Which of 11 crystals that contain magnesium has a bulk modulus of 52 GPa, to within 2 GPa? To answer this, the bulk modulus is calculated for one candidate at a time, with PET-OMAD-S in UPET.

The table below lists the volume per atom of each candidate, taken from earlier calculations.

| candidate | structure | volume per atom (Å³) |
|---|---|---|
| Mg2SeS | P4/mmm | 18.82 |
| Mg2HgTe2Se | I-4m2 | 31.20 |
| LiMgPt6 | P4/mmm | 14.48 |
| Li4Mg4Bi3As | P-43m | 23.96 |
| MgGeS3 | R-3 | 18.75 |
| Na4MgAg | I422 | 28.97 |
| La6MgGa | P4/mmm | 30.12 |
| Mg2Ge | Pnma | 19.82 |
| Mg2Zn2TeSe3 | Pm | 25.71 |
| Mg6TeSe5 | R3 | 27.24 |
| Ca2Mg4Bi3Sb | P3m1 | 28.99 |

Since earlier results for crystals that contain magnesium show the bulk modulus mostly to be lower when the volume per atom is larger, the candidates are chosen with this in mind.

First, Ca2Mg4Bi3Sb is calculated, giving 37 GPa.

That is too low, so the next candidate is a crystal with a smaller volume per atom: Mg6TeSe5, whose volume per atom is 27.24 Å³. It gives 42 GPa.

From the last two results, a straight line suggests a volume per atom of about 23.74 Å³. The remaining candidate closest to this is Li4Mg4Bi3As (23.96 Å³), giving 35 GPa.

With Li4Mg4Bi3As the value moved in the wrong direction, which shows that volume per atom does not decide everything. The search continues. Since the value falls short of the target, the next candidate should have a smaller volume per atom. This is Mg2SeS, at 18.82 Å³, which yields 69 GPa.

Assuming a straight line through the last two results gives an estimated volume per atom of 21.39 Å³. Of the candidates still open, Mg2Ge, with 19.82 Å³, is closest. It gives 51 GPa.

Since this agrees with 52 GPa, the crystal sought has been found, after five runs.